Here we have 10 crystals that contain rhodium, and we look for one with a density of 11.7 g/cm³, within 0.2 g/cm³. The density is calculated for one candidate at a time with PET-OMat-S in UPET 0.3.1. The table below lists the mean atomic mass of each candidate, which we already know.

```
candidate   structure  mean atomic mass (u)
RhIr             Pmmn                147.56
CoNi2Cu2Rh       P3m1                 67.72
NiCuRh4S8       F-43m                 56.45
CoCu4Ag2Rh     P4/nmm                 78.97
CuRh        NiAs type                 83.23
PdRh          WC type                104.66
TiAlCoRh         P4mm                 59.17
CoRh        CsCl type                 80.92
Al4CoNi2Rh       Pmmm                 48.39
Cu4AgRh            Cm                 77.49
```

We can use a trend seen in earlier results for crystals that contain rhodium. Those with a higher mean atomic mass mostly have a higher density, which tells us where to look.

We start with RhIr. Its density comes out as 17.2 g/cm³.

The value is above the target. We move to a lower mean atomic mass and pick PdRh, with 104.66 u, which gives 11.8 g/cm³.

This crystal matches the target of 11.7 g/cm³, so we are done after two runs.